### Adjusting the strain along [001] under uniaxial stress to reach a target volume per atom in RbKTiCl6 (F-43m)

For RbKTiCl6 (F-43m), a volume per atom of 26.216 Å³ is wanted, with a tolerance of 0.007 Å³. The strain along [001] under uniaxial stress is changed from run to run, and the volume per atom is calculated each time with PBEsol in VASP 6.6.1. Calculations can be run only at the following settings: -0.5, 0, +0.5 and +1 %.

First, the calculation is run at 0 %, giving 26.166 Å³. The result obtained so far is too low. This can be corrected by using the fact that stretching a crystal usually gives it more volume. On that basis +1 % is chosen, giving 26.264 Å³.

A straight line through the last two runs reaches the target at about +0.51 %. The nearest setting available is +0.5 %, where 26.216 Å³ is obtained. The difference from the target, 26.216 Å³, is now within the tolerance, so the search can be ended.